The question is which of 17 crystals of two elements reaches a band gap of 5.549 eV, within 0.300 eV. Each candidate is calculated in turn, with B3LYP in VASP 6.6.1. The structures used here come from a relaxation with PBEsol. That step came first.

The candidates, with their known mean atomic mass:

```
candidate            mean atomic mass (u)
Sb2O5 (P2_1/c)                       46.2
Sc2O3 (R-3c)                         27.6
MgH2 (rutile)                         8.8
GeO2 (P4_2/mnm)                      34.9
CaBr2 (Pnnm)                         66.6
K3Bi (Fm-3m)                         81.6
Ta2O5 (Pbam)                         63.1
ScN (P6_3/mmc)                       29.5
Na2O (antifluorite)                  20.7
GaN (wurtzite)                       41.9
Al2O3 (R-3c)                         20.4
ZnTe (wurtzite)                      96.5
NaF (rock salt)                      21.0
BeSe (zinc blende)                   44.0
AlN (wurtzite)                       20.5
Bi2O3 (Pccn)                         93.2
LiO (P6_3/mmc)                       11.5
```

For crystals of two elements, earlier results link mean atomic mass and band gap. A higher mean atomic mass mostly comes with a smaller band gap. The choice below follows this.

The first candidate, LiO, gives 4.707 eV. This is too low. The next choice is MgH2, whose mean atomic mass is lower, at 8.8 u. It gives 5.473 eV. It matches 5.549 eV within the tolerance. The search ends with this crystal.